# Screening single layers for a target effective electron mass

Which of 9 single layers has an effective electron mass of 0.34 mₑ? A deviation of up to 0.01 mₑ is accepted. The effective electron mass is computed with rev-vdW-DF2 in CP2K 2026.2, for one crystal after another. Earlier calculations provide the starting data. The table lists the band gap for each candidate.

<table>
<tr><th>candidate</th><th>band gap (eV)</th></tr>
<tr><td>SnSb2Te4</td><td>0.662</td></tr>
<tr><td>InBrO</td><td>2.165</td></tr>
<tr><td>ZrHf3Se5S3</td><td>0.537</td></tr>
<tr><td>CdPSe3</td><td>1.275</td></tr>
<tr><td>GaSe</td><td>1.863</td></tr>
<tr><td>W3Se2S4</td><td>1.824</td></tr>
<tr><td>ZrHf3Se6S2</td><td>0.547</td></tr>
<tr><td>BN</td><td>4.700</td></tr>
<tr><td>CaZnH4O4</td><td>3.381</td></tr>
</table>

The choice of candidates is guided by earlier results for single layers. In these, the effective electron mass is mostly larger when the band gap is larger.

The search begins with ZrHf3Se6S2, which gives an effective electron mass of 0.32 mₑ.

The result lies below the target. The search moves to a larger band gap. The next candidate is SnSb2Te4, with 0.662 eV. It yields 0.10 mₑ.

The rule of thumb fails for SnSb2Te4, whose result moved away from the target. This shows that the band gap does not explain everything. The search proceeds. Since the value is too low, the next crystal needs a larger band gap. InBrO has a band gap of 2.165 eV. Its calculated value is 0.34 mₑ.

This is the crystal the search was looking for. It was found after three runs.